We searched for the strain along [0001] under uniaxial stress that brought the volume per atom of ZnW6SiSe6 (P-6) to 19.97 Å³, within 0.01 Å³, using GFN1-xTB calculations in tblite. Calculations were possible only at 0, +0.75, +1.5 and +2.25 %, so the search was restricted to these settings.

Starting at 0 %, the calculation returned 19.91 Å³.

Because stretching a crystal usually gives it more volume, a value that was too low pointed towards +1.5 %. The run at +1.5 % gave 19.97 Å³.

With this result inside the tolerance, the search was complete after two runs.